This entry determines, by calculations with r2SCAN+SOC in the unnamed plane-wave code, the biaxial strain in the (0001) plane that brings the in-plane stress of HgZnTe2 (R3m) to −1.609 GPa within 0.200 GPa. The settings open to calculation are restricted to -2, -1, +1 and +2 %.

The first calculation, at +2 %, yields 1.563 GPa. The search has so far produced a value that is too high. Because more stretching needs more tensile stress, it proceeds to +1 %, where the result is 0.808 GPa. Linear estimation from the last two runs suggests −2.2 %. Taking the nearest available setting, −2 %, one obtains −1.725 GPa. The result meets the target within the tolerance, and the search stops here, after three runs.